### Finding the biaxial strain in the (110) plane that sets the strain normal to the plane of Ta3Au (Pm-3n)

The target is a strain normal to the plane of -1.4 % for Ta3Au (Pm-3n), with a tolerance of 0.3 %. The biaxial strain in the (110) plane is varied, and each setting is calculated with PBEsol in VASP. Only the values -3, -1.5, +1.5 and +3 % can be sampled in the calculations.

We start at +3 %. The result is -2.9 %. The last value was too low. It is known that a crystal that is stretched in a plane usually gets thinner across it. This points to +1.5 % as the next setting. The run gave -1.5 %. The result is within the tolerance, so the search stops. In total we made two runs.